Target: a uniaxial stress of 1.37 GPa for Ga2BP3 (Cmc2_1), within 0.30 GPa. Calculations with MS0 in VASP 6.6.1 search over strain along [010] under uniaxial stress. Only the settings -1.5, -0.75, +0.75 and +1.5 % are available for runs.

Run one: −0.75 %, with −1.68 GPa. The current value is too low. As more stretching needs more tensile stress, the search steps to +1.5 % and obtains 3.02 GPa. A straight line through the last two runs reaches the target at about +0.71 %. The nearest available setting, +0.75 %, gives 1.55 GPa. That is close enough to 1.37 GPa, within tolerance, so no further run is made.